We look for a bulk modulus of 94.82 GPa, within 2.00 GPa, among 16 crystals that contain arsenic. Each candidate is calculated in turn with PBEsol in Quantum ESPRESSO.

The volume per atom of each candidate is known from earlier calculations:

\begin{tabular}{lrr}
\hline
candidate & structure & volume per atom (Å³) \\
\hline
AlAgAs2P2 & C2 & 20.4 \\
Al4Sb3As & P3m1 & 27.5 \\
In3SbAsP & Imm2 & 29.2 \\
HfAs & rock salt & 19.3 \\
Ca2AsCl & P3m1 & 29.0 \\
Al4SbAs3 & P3m1 & 24.4 \\
GaIn2As3 & I-4m2 & 26.3 \\
Al3Sb2As & P3m1 & 27.0 \\
AlBAs2 & P-4m2 & 18.0 \\
AlGa2As2P & I-4m2 & 21.9 \\
ZrAs & zinc blende & 26.9 \\
GaIn2As2P & P3m1 & 25.4 \\
Al3SbAsP & P3m1 & 24.0 \\
Mg4Ag4Sb3As & P-43m & 21.9 \\
CaFe2As2 & I4/mmm & 15.8 \\
GaIn3As3N & Pmm2 & 23.1 \\
\hline
\end{tabular}

The choice is guided by a trend seen earlier for crystals that contain arsenic. Those with a larger volume per atom mostly show a lower bulk modulus. The search begins with Ca2AsCl, whose bulk modulus is 36.21 GPa. That is below the target, so the next candidate has a smaller volume per atom: AlAgAs2P2, at 20.4 Å³. It gives 58.53 GPa. Since the value lies below the target, we take CaFe2As2, whose volume per atom is smaller at 15.8 Å³. Its result is 105.20 GPa. A linear estimate through the last two points gives a volume per atom of about 16.8 Å³. The remaining crystal closest to that is AlBAs2, at 18.0 Å³. It comes out at 95.63 GPa. So this crystal meets the target 94.82 GPa, and no further candidates need to be checked.